### Effective hole mass of crystals of space group P-4m2: selection of a candidate

The question is which of 13 crystals of space group P-4m2 has an effective hole mass within 0.070 mₑ of 1.570 mₑ. PBEsol calculations in ABINIT are done for one candidate at a time. Earlier calculations provide the band gap for all candidates, as listed below.

```
candidate      band gap (eV)
InBN2                   0.80
Cs2Pb2Br3Cl3            1.61
GaBN2                   3.04
CsLiSnN2                0.54
ScAlN2                  2.07
NbInO4                  2.02
ZrHf2Si4SnO16           3.24
Al2SbAs                 0.62
InAlSb2                 0.48
ScInN2                  1.26
Al3InSb2As2             0.83
Al2Ga3InP6              1.29
Ga2AsP                  1.03
```

Earlier results for crystals of space group P-4m2 show that those with a larger band gap mostly have a larger effective hole mass. This was used to guide the choice.

For the first candidate, Cs2Pb2Br3Cl3, the result is 0.154 mₑ. Since the value is too low, the next candidate should have a larger band gap. ZrHf2Si4SnO16 (3.24 eV) is chosen and gives 2.333 mₑ. Too high a value calls for a smaller band gap. The next candidate, NbInO4 with 2.02 eV, gives 1.570 mₑ. Since the result agrees with 1.570 mₑ, this crystal is the one that was looked for.